The lattice parameter b of Li4SiSnP4 (Amm2) depends on the pressure, and PBEsol runs in GPAW 26.7.0 are used to find where it reaches 3.15 Å, within 0.01 Å. The set of permitted settings is limited to 0, 3, 6 and 12 GPa.

At 0 GPa, the first run yields 3.23 Å.

It is known that pressure usually shortens the lattice parameters. As the value so far is too high, 6 GPa is the appropriate next setting. It yields 3.11 Å.

The linear estimate from the last two runs is about 4.0 GPa. The run at 3 GPa, the closest available setting, gives 3.15 Å.

This value is close enough to the target, and the search stops here.